# Searching among crystals that contain arsenic for a target effective hole mass

This section seeks, among 10 crystals that contain arsenic, one whose effective hole mass is 0.19 mₑ within 0.04 mₑ. Each candidate is calculated in turn with GLLB-SC in GPAW 26.7.0. Structural relaxation had already been done with PBE+D3(BJ), and the calculations use those structures. The table below lists the band gap of each candidate, taken from earlier calculations.

| candidate | structure | band gap (eV) |
|---|---|---|
| SrPbAsI | Pmm2 | 1.000 |
| SbAsS3 | Pmn2_1 | 1.692 |
| BiAsS2I2 | Pmc2_1 | 2.451 |
| As4P3Br3 | Cm | 0.865 |
| As2S3 | P-1 | 2.652 |
| Zn2AsBr | P2 | 0.999 |
| BiAsTeSe2 | R3m | 0.849 |
| As2Te2S | R3m | 0.459 |
| HfAsI | P3m1 | 1.970 |
| SrPbAsBr | Pmm2 | 1.187 |

Among crystals that contain arsenic, a larger band gap has mostly gone with a larger effective hole mass in earlier results, and the choice of candidates follows this.

A first calculation for Zn2AsBr yields 0.30 mₑ. Next comes As4P3Br3, chosen for its smaller band gap of 0.865 eV because the last result was too high, and it yields 0.79 mₑ. Against the rule of thumb, As4P3Br3 lands further from the target, which shows that band gap alone does not decide the outcome. The search goes on. To bring the value down, the next candidate is As2Te2S, whose band gap is smaller at 0.459 eV. The result is 0.05 mₑ. Next comes BiAsTeSe2, chosen for its larger band gap of 0.849 eV because the last result was too low, and it yields 0.17 mₑ. The tolerance is satisfied, which identifies this crystal as the one the search was looking for.